## Finding the share of Nb replaced by V that gives YNb6Sn6 (P6/mmm) a set volume per atom

Task: find the share of Nb replaced by V at which the volume per atom of YNb6Sn6 (P6/mmm) reaches 18.7 Å³ within 0.1 Å³, using PBE calculations in VASP 6.6.1. Runs are possible only at 0, 16.7, 66.7, 83.3 and 100 %.

The first run, at 83.3 %, gives 19.2 Å³. Too high, but which way to go is not yet known. At 100 %: 18.7 Å³. The target of 18.7 Å³ is met within the tolerance, and the search stops here.